Progress report: strain along [1-100] under uniaxial stress and the density of HfWN2 (P-6m2)

I am looking for the strain along [1-100] under uniaxial stress at which the density of HfWN2 (P-6m2) comes to 15.133 g/cm³ (within 0.020 g/cm³), using PBEsol in VASP 6.6.1. For this question I am limited to the settings -3, -1.5, 0, +1.5 and +3 %, and I cannot place runs between them.

My first calculation was at 0 %. The result is 14.986 g/cm³. The value so far was too low. Since stretching a crystal usually lowers its density, I moved to -1.5 %, on the side this points to, and obtained 15.070 g/cm³.

Fitting a line to the last two runs puts the target at about -2.6 %, so I went to -3 % as the nearest setting. It gives 15.147 g/cm³. This result lies within the tolerance, and I ended the search at this point.

I have collected every run mentioned above in the following table, in the order in which I made them.

| strain (%) | density (g/cm³) |
|---|---|
| 0 | 14.986 |
| -1.5 | 15.070 |
| -3 | 15.147 |